Using VASP with PBE, we look for the biaxial strain in the (100) plane at which the minimum direct gap of HfO2 (Pnma) comes to 3.199 eV, to within 0.020 eV. At settings other than -2.25, -1.5, -0.75 and 0 %, no runs can be done.

First run: 0 %, giving 3.406 eV.

With the first run at a limit of the range and its value too high, the remaining choices all lie on one side. The run at -1.5 % yields 3.204 eV. This falls within the tolerance, so the search for 3.199 eV ends with two runs.